The strain along [1-100] under uniaxial stress at which the transverse strain of ZnSiN2 (R-3m) attains 0.7 %, within 0.1 %, was located by means of PBEsol calculations in Quantum ESPRESSO. Runs are available at -3, -1.5, +1.5 and +3 % and at no other settings.

At −1.5 %, the initial run gave a value of 0.3 %. The value obtained so far was too low. Since a crystal that is stretched in one direction usually shrinks across it, the next run used −3 %, which gave 0.7 %. The search therefore converged at −3 %, with 0.7 %, after two runs.